**Finding the biaxial strain in the (0001) plane that gives LaYAl2S6 (R32) a chosen mean nearest-neighbour distance**

For LaYAl2S6 (R32), we look for the biaxial strain in the (0001) plane that gives a mean nearest-neighbour distance of 2.5035 Å, to within 0.0030 Å. Each run is a CHGNet 0.3.0 calculation in the chgnet package. The choice is restricted to -2.4, -1.2, 0, +1.2 and +2.4 %, since these are the only settings at which a run can be made.

Our first calculation is made at 0 %. It gives 2.4892 Å. So far the value is too low. Physics gives a clear hint here: stretching a crystal usually moves its atoms apart. Following that hint, we move to +1.2 % and obtain 2.5048 Å. This meets the tolerance, and no further runs are needed. Between the runs, interpolation gives about +1.10 % as the setting for exactly 2.5035 Å.